### Selecting from crystals of three elements by effective hole mass

Among 11 crystals of three elements, we look for one with an effective hole mass of 0.518 mₑ, within 0.080 mₑ. The effective hole mass is calculated with HSE06 in VASP for one candidate after another. We start from values of minimum direct gap that were already calculated for every candidate:

```
candidate                 minimum direct gap (eV)
Mg2PN3 (Cmc2_1)                              5.84
SrB2C2 (I4/mcm)                              1.39
CsZnP (P-6m2)                                1.53
AlInP2 (P3m1)                                2.47
B2SbAs (Cm)                                  1.30
SrNiO3 (P6_3mc)                              3.29
YGaO3 (cubic perovskite)                     5.02
NbRuAs (half-Heusler)                        2.55
TaIrGe (half-Heusler)                        2.50
InAsF6 (R-3)                                 5.18
Li3BiO4 (I-42m)                              3.12
```

A useful guide comes from earlier results for crystals of three elements. Those with a larger minimum direct gap mostly have a larger effective hole mass, so we pick candidates with this in mind. First we calculate Li3BiO4 and find 1.192 mₑ. Since we are above the target, we choose a crystal with a smaller minimum direct gap. AlInP2, at 2.47 eV, gives 0.327 mₑ. By a straight-line estimate, we want a minimum direct gap of about 2.61 eV. The remaining candidate closest to this is NbRuAs, at 2.55 eV, and it gives 0.563 mₑ. This value is within the tolerance, so this crystal is the one we wanted.